### Selecting among crystals that contain sodium by density

This section identifies which of 10 crystals that contain sodium reaches a density of 10.58 g/cm³ to within 0.09 g/cm³. Each candidate is calculated in turn with PBE in the unnamed plane-wave code.

Below, each candidate is listed with its known mean atomic mass.

```
candidate  structure  mean atomic mass (u)
Na6Bi          P-3m1                 49.56
Na4HF3          Pmmm                 18.75
NaCl            Cmmm                 29.22
NaIr       CsCl type                107.61
Na3ScTlP3       P4mm                 51.40
NaP2          P6/mmm                 28.31
Na4HF3         Pm-3m                 18.75
NaH4            Amm2                  5.40
NaMg2Si2        Cmmm                 25.55
NaI             R-3m                 74.95
```

Among crystals that contain sodium, a higher mean atomic mass mostly goes with a higher density, according to earlier results. The search uses this trend. We start with NaMg2Si2, which gives 1.26 g/cm³. This is below the target, so a crystal with a higher mean atomic mass is next: NaIr, with 107.61 u. It gives 10.59 g/cm³. With a result matching 10.58 g/cm³, this crystal is the one sought, identified after two runs.